The workflow varies the pressure for NaCl (rock salt). It stops when the calculated Young's modulus is within 1.00 GPa of 58.08 GPa. All runs use PET-OMAD-S in UPET 0.3.1. Calculations are restricted to the settings 0, 2, 4 and 6 GPa.

Run one uses 0 GPa. It yields 38.25 GPa.

With 4 GPa, the second run gives 53.04 GPa. It is chosen because the first run, made at the end of the range, gave a value that is too low. Only one side of the range was left to search.

A straight line through the last two runs reaches the target at about 5.4 GPa. The nearest available setting is 6 GPa. The run at 6 GPa gives 58.32 GPa.

This meets the tolerance. The workflow ends the search.